We want the pressure at which Sr2Tl2PN (Pmmm) has a density of 6.325 g/cm³. A deviation of up to 0.020 g/cm³ is acceptable. The calculations use PET-OMat-S in UPET. Runs are available only at 0, 0.5, 1 and 2 GPa.

The search starts at 0.5 GPa, which gives 6.055 g/cm³. So far the value is too low. We know that pressure raises the density. The search therefore moves to 1 GPa. The result is 6.152 g/cm³. A straight line through the last two runs reaches the target at about 1.89 GPa. The nearest available setting is 2 GPa. It gives 6.336 g/cm³. This falls within the tolerance. No further runs are needed.